The target is a volume per atom of 25.84 Å³ for GaIn2As2P (P-4m2), with a tolerance of 0.04 Å³. We vary the biaxial strain in the (001) plane and calculate each setting with PBEsol in VASP. Only the settings -1, 0, +1 and +2 % can be computed, and the search is restricted to these values.

Our starting point is 0 %, which gives 25.34 Å³. The result so far is too low, and stretching a crystal usually gives it more volume. On that basis the search continues with +1 %, which returns 25.58 Å³. A linear estimate from the last two runs puts the target near +2.1 %. We run at +2 %, the closest setting available, and get 25.81 Å³. This is within the tolerance, so the search ends here.